**Na3Sb (P6_3/mmc) and pressure: a step-by-step search for a wanted volume per atom**

The task is to find the pressure at which Na3Sb (P6_3/mmc) has a volume per atom of 28.1 Å³, give or take 0.1 Å³. We use CHGNet 0.3.0 in the chgnet package and try one setting after another. Only 0, 0.5, 1 and 1.5 GPa are available as settings for the runs, and any answer must be chosen from among them.

At 0 GPa, the starting point of the search, the result is 30.4 Å³. Since the result so far is too high and since pressure lowers the volume per atom, the sensible next step is 1 GPa. Running it gives 28.5 Å³. Since the direction was right but the distance too small, the next run is at 1.5 GPa, which yields 27.9 Å³. No setting hits the target 28.1 Å³ within the tolerance. It lies between the results for 1 GPa and 1.5 GPa, two neighbouring settings, and 1.5 GPa is the nearer of them, with 27.9 Å³. A straight line between those two results would meet the target at about 1.33 GPa.